We searched for the strain along [001] under uniaxial stress that brought the volume per atom of GeF2 (P2_12_12_1) to 16.15 Å³, to within 0.02 Å³, using rev-vdW-DF2 calculations in VASP. Only a fixed set of settings was available for the simulations: 0, +1.5, +3 and +4.5 %.

A first calculation at 0 % yielded 15.73 Å³. The value so far was too low. Since stretching a crystal usually gives it more volume, the next run used +1.5 %, which gave 15.87 Å³. According to a linear estimate from the last two points, the target lay at about +4.5 %. The run at +4.5 %, the nearest setting, gave 16.16 Å³. This matched 16.15 Å³ closely enough, and the search was complete.